In this example we search 11 point defects in crystals that contain nitrogen for one with a change in volume per atom of 1.1 %, within 0.2 %. Each candidate's change in volume per atom is calculated in turn with PBEsol in VASP.

Here is the distance to the site's neighbours of each candidate, as found in earlier calculations.

```
candidate  crystal structure                                              defect  mean distance to neighbours (Å)
Al5Ga3N8                P3m1                                            16.7% Pb                           2.2691
Hf2Ti2CN3             P4/mmm                           S-doped, cell of 32 atoms                           2.3953
NbN                NiAs type                          Cl-doped, cell of 36 atoms                           2.3501
TaNb7N8                 Pmm2                                             14.3% V                           2.1393
B6P5N                     Cm                                             6.67% S                           1.9771
Ga3InN4               Pmn2_1                                            16.7% Sn                           2.1153
Al2InPN2                P3m1                                             12.5% C                           2.0676
GaIn3N4                P-42m  16.7% Pb, +0.75% biaxial strain in the (001) plane                           2.2346
Hf6C5N                  C2/m                                            16.7% Zr                           2.3128
AlN                   Cmc2_1   6.25% Cd, +3% biaxial strain in the (10-10) plane                           2.1874
AlGa5N6                 P3m1                                            6.67% Si                           1.7834
```

Earlier results for point defects in crystals that contain nitrogen show that those with a larger distance to the site's neighbours mostly have a larger change in volume per atom. We use this to guide our choice.

Our first calculation is for S-doped Hf2Ti2CN3, and it gives 2.9 %. Since the value is too high, we look for a smaller distance to the site's neighbours. GaIn3N4 with 16.7% Pb has 2.2346 Å, and its result is 2.1 %. Fitting a straight line to the last two results, we expect the target near a distance to the site's neighbours of 2.0337 Å. We try Al2InPN2 with 12.5% C, the nearest remaining candidate at 2.0676 Å, and get −0.1 %. Using a linear estimate from the last two results, the target should lie at a distance to the site's neighbours of about 2.1587 Å. The nearest candidate left is TaNb7N8 with 14.3% V, at 2.1393 Å, which gives −2.2 %. For TaNb7N8 with 14.3% V, the result moved away from the target, not towards it. The distance to the site's neighbours clearly does not tell the whole story, so the search goes on. We are below the target, so we go to AlN with 6.25% Cd, whose distance to the site's neighbours is larger at 2.1874 Å. This gives 1.0 %. This is within the tolerance, so this crystal is the one we were looking for.